At what strain along [001] under uniaxial stress does the uniaxial stress of MgF2 (rutile) reach 1.429 GPa, to within 0.300 GPa? This is answered with a series of PBEsol calculations in VASP. No intermediate settings are available, as runs are limited to -2, -1, +1 and +2 %.

We start at -2 %, which gives -3.445 GPa. Because more stretching needs more tensile stress and the current value is too low, the workflow selects +1 % as the next setting. It returns 1.617 GPa. The result is close enough to 1.429 GPa, and the search stops here after two runs. Between the runs made, the value of 1.429 GPa itself would be reached at approximately +0.89 %.